Identification of a crystal with a target effective electron mass among crystals that contain germanium

The question to be answered is which of 12 crystals that contain germanium has an effective electron mass of 0.186 mₑ, within 0.040 mₑ. The effective electron mass is calculated for one candidate at a time with PBE in GPAW. Before the values were computed, the structures were relaxed with rev-vdW-DF2. For each candidate, the minimum direct gap has been calculated previously. These values are collected in the table.

```
candidate    structure  minimum direct gap (eV)
Ge2Sn2Se3S          Pm                      0.9
ZnGeO2          Cmc2_1                      2.1
Ge2Sb2S5         P-3m1                      0.4
GePbO2          Cmc2_1                      1.8
MgGeO2          Cmc2_1                      2.4
Ge2NCl          Pmn2_1                      1.0
GeO             Pmn2_1                      1.9
GeI2         CdI2 type                      2.0
GeSe              Pnma                      0.9
Ge3SnBr8         P-6m2                      2.2
GeSnS2          Pmc2_1                      1.2
GeF2        P2_12_12_1                      4.4
```

Earlier results for crystals that contain germanium show that those with a larger minimum direct gap mostly have a larger effective electron mass. This is used to guide the choice of the next candidate.

The first candidate chosen is GeSnS2. Its effective electron mass is calculated as 0.335 mₑ.

The value lies above the target. A candidate with a smaller minimum direct gap is therefore needed, and Ge2Sn2Se3S, with 0.9 eV, is calculated, giving 0.214 mₑ.

This crystal meets the target within the tolerance, and no further candidates are examined after two runs.